Finding the biaxial strain in the (0001) plane that gives GaInP2 (R3m) a chosen minimum direct gap

The question is at which biaxial strain in the (0001) plane the minimum direct gap of GaInP2 (R3m) reaches 0.394 eV, within 0.007 eV. We answer it with PBEsol calculations in ABINIT 10.8.3. We took the crystal structures from an earlier relaxation with PBE. For this question, only the settings -2, -1, 0, +1 and +2 % are open to us in the runs.

The starting point is 0 %, with a result of 0.457 eV.

This is too high, and one point alone does not tell us which way to move. The second run, at +1 %, gives 0.412 eV.

The last step went the right way but not far enough. We go further, to +2 %, and obtain 0.379 eV.

The search ends without a match. The settings +1 % and +2 % are neighbours, and the target of 0.394 eV lies between their results, but neither result is within the tolerance. The closer of the two is +2 %, with 0.379 eV. A straight line between the two results reaches the target at about +1.5 %.